To find the thickness of a film with (111) faces for which the band gap of SrH2 (fluorite) is 1.5 eV (within 0.1 eV), I ran a series of PBEsol calculations in SIESTA 5.4.2. I took the geometries from a prior relaxation with PBE. Only 6.8, 10.2, 13.5 and 16.9 Å can be used as settings.

At 6.8 Å, the first calculation yields 2.1 eV. First run: an extreme setting, and the value is too high. There is nothing further out in that direction, so the search moves the other way. 10.2 Å gives 1.5 eV. That is close enough to the target of 1.5 eV, and no further runs were needed.